### A search for a wanted effective electron mass among crystals that contain silver

We search 9 crystals that contain silver for one with an effective electron mass of 0.12 mₑ. A deviation of up to 0.02 mₑ is accepted. Each candidate is calculated in turn with PBE in VASP.

The band gap of every candidate is known from earlier calculations. It is shown below.

| candidate | band gap (eV) |
|---|---|
| Li2Al3AgO6 (C2/m) | 2.41 |
| KIn2AgSe4 (I-4) | 0.54 |
| TaNbAg2O6 (R-3) | 1.52 |
| AlGa3Ag4O8 (P-3m1) | 0.75 |
| AgNbO3 (cubic perovskite) | 1.40 |
| NaAg4Br5 (C2/m) | 1.08 |
| LiAgF2 (P3m1) | 1.67 |
| LiAg3Br4 (C2/m) | 1.24 |
| Rb3Ag2AuC6N6 (P-1) | 3.26 |

Earlier results for crystals that contain silver help here. In them, band gap and effective electron mass mostly increase together. The choice of candidate follows from this.

1. First, AgNbO3 is calculated. Its effective electron mass is 0.40 mₑ.
2. The value lies above the target. So the next candidate should have a smaller band gap. We take KIn2AgSe4, whose band gap is 0.54 eV. The result is 0.12 mₑ.

This is within the tolerance of the target. This crystal is the one we were looking for.